## TaNbO4 (Pmmm): adjusting strain along [010] under uniaxial stress to reach a set density

Runs with PBEsol in VASP 6.6.1 search for the strain along [010] under uniaxial stress that brings the density of TaNbO4 (Pmmm) to 8.008 g/cm³, within 0.010 g/cm³. The available settings are -2.4, -1.2, 0, +1.2 and +2.4 %, and nothing in between can be run.

A first calculation at +2.4 % returns 7.899 g/cm³. Because stretching a crystal usually lowers its density, a value that is too low calls for a move toward +1.2 %. There the result is 7.957 g/cm³. From the last two runs, a linear estimate gives roughly +0.1 %. 0 % is the nearest setting on offer, and it yields 8.011 g/cm³. This lies within the tolerance. Done in three runs.